Search of crystals of the NiAs type for a given mean nearest-neighbour distance

Search across 14 crystals of the NiAs type. Target mean nearest-neighbour distance: 2.66 Å ± 0.03 Å. Each candidate is run with LDA in GPAW 26.7.0.

The table lists the known mean atomic mass of each candidate.

| candidate | mean atomic mass (u) |
|---|---|
| MgSe | 52 |
| ZrN | 53 |
| TiO | 32 |
| AlP | 29 |
| CoS | 45 |
| NiS | 45 |
| CoB | 35 |
| BeSe | 44 |
| BP | 21 |
| ZnSe | 72 |
| GeSn | 96 |
| NiTe | 93 |
| GaBi | 139 |
| CoAg | 83 |

The choice follows a trend seen before in crystals of the NiAs type. A higher mean atomic mass there mostly means a larger mean nearest-neighbour distance.

Starting point BeSe, result 2.42 Å. This lies below the target. A crystal with a higher mean atomic mass is tried next: CoAg, at 83 u. The result is 2.64 Å. Target met. This crystal ends the search after two runs.